The effective electron mass is to be calculated with mTASK in VASP, one crystal at a time, until one of 12 crystals of four elements is found with a value of 0.16 mₑ, within 0.01 mₑ. Structural relaxation was not part of these runs. It had been done before, with HSE06. The following values of band gap come from earlier calculations on the candidates.

```
candidate,structure,band gap (eV)
AlAgHg2S4,I-42m,1.61
Cs3RbPb4Br12,Im-3m,3.16
AlCd2AgTe4,I-42m,2.29
ZnAlPS,R3m,3.66
ZnCdSn2O6,R3,2.57
Mg2CdHg2Te5,C222,1.64
Cd2Sn2AsP3,C2,1.24
CsRb3Pb4Br12,Im-3m,3.14
Sc4AlInN6,Cmmm,1.32
Cd2Si2AsP3,C2,2.28
MgGeAsP,I2_12_12_1,2.31
NaAlHg2S4,I-42m,2.18
```

Among crystals of four elements, a larger band gap has mostly gone together with a larger effective electron mass in earlier results. The search uses this as a guide.

We start with Cs3RbPb4Br12. Its effective electron mass comes out as 0.25 mₑ.

Because the last result exceeds the target, ZnCdSn2O6 is taken next for its smaller band gap of 2.57 eV. Its result is 0.23 mₑ.

The value is too high, so the search turns to a smaller band gap: NaAlHg2S4, at 2.18 eV, gives 0.23 mₑ.

Since the value is too high, the next crystal should have a smaller band gap. The choice is Mg2CdHg2Te5, at 1.64 eV, and it yields 0.15 mₑ.

The result matches the target of 0.16 mₑ within the tolerance, and this crystal is the one sought. The search ends after four runs.